The aim is to determine the biaxial strain in the (0001) plane for which Sc2AlGaO6 (R3) attains a minimum direct gap of 4.021 eV, within a tolerance of 0.040 eV. The calculations are carried out in Quantum ESPRESSO 7.5 with PBE. Calculations are available only at the following settings: 0, +1.2, +2.4 and +3.6 %.

A first calculation at 0 % returns 4.537 eV. At the extreme setting used first, the value was too high. This leaves only the settings on one side to be tried. The run at +2.4 % gives 3.996 eV. This lies within the tolerance around the target of 4.021 eV, and the search ends after two runs.